**Solving for shear strain between [010] and [001] at a prescribed mean nearest-neighbour distance of MoP2 (C2/m)**

For MoP2 (C2/m), which shear strain between [010] and [001] gives a mean nearest-neighbour distance of 2.402 Å within 0.001 Å? Calculations with MACE-MPA-0 in MACE decide. Runs can be made only at 0, +1.12, +2.25 and +3.38 %.

First run, at 0 %: 2.410 Å.
Since the first run already sat at an end of the range and came out too high, every remaining candidate lies on one side of it. Next: +1.12 %. Result: 2.408 Å.
Not yet at the target, though moving toward it. Run at +2.25 %: 2.405 Å.
The linear estimate is about +3.4 %, and the nearest setting available is +3.38 %. It gives 2.402 Å.
The target is 2.402 Å, and this result is within the tolerance. Total: four runs.